### Finding a crystal with the right formation energy among crystals that contain molybdenum

Let's find a crystal among 11 crystals that contain molybdenum whose formation energy is -0.2697 eV/atom, within 0.0200 eV/atom. We run VASP 6.6.1 with rev-vdW-DF2 on one candidate at a time. Here is the mean nearest-neighbour distance for each candidate, known from earlier calculations:

```json
[
  {"candidate": "Nb3MoSe8 (Pmm2)", "mean nearest-neighbour distance (Å)": 2.58},
  {"candidate": "CrMo3O12 (Pm)", "mean nearest-neighbour distance (Å)": 1.74},
  {"candidate": "W2Mo2Te5S3 (Pm)", "mean nearest-neighbour distance (Å)": 2.60},
  {"candidate": "WMo3Te5Se3 (Pm)", "mean nearest-neighbour distance (Å)": 2.62},
  {"candidate": "Mo2TeSe3 (Imm2)", "mean nearest-neighbour distance (Å)": 2.57},
  {"candidate": "Ti2MoSn2Se10 (C2)", "mean nearest-neighbour distance (Å)": 2.58},
  {"candidate": "Mo2TeS3 (P3m1)", "mean nearest-neighbour distance (Å)": 2.47},
  {"candidate": "Mo3Ge (Pm-3n)", "mean nearest-neighbour distance (Å)": 2.54},
  {"candidate": "MoTeSe (Imm2)", "mean nearest-neighbour distance (Å)": 2.60},
  {"candidate": "TiMoSe4 (P-3m1)", "mean nearest-neighbour distance (Å)": 2.55},
  {"candidate": "VMoTe4 (Pmma)", "mean nearest-neighbour distance (Å)": 2.69}
]
```

Earlier results give a useful rule for crystals that contain molybdenum: where the mean nearest-neighbour distance is larger, the formation energy is mostly higher as well. We let this guide the choice.

Starting with WMo3Te5Se3, the formation energy is -0.3583 eV/atom.

As the result falls short of the target, VMoTe4, with a larger mean nearest-neighbour distance of 2.69 Å, is calculated next and gives -0.2581 eV/atom.

That matches the target of -0.2697 eV/atom, and we can stop after two runs.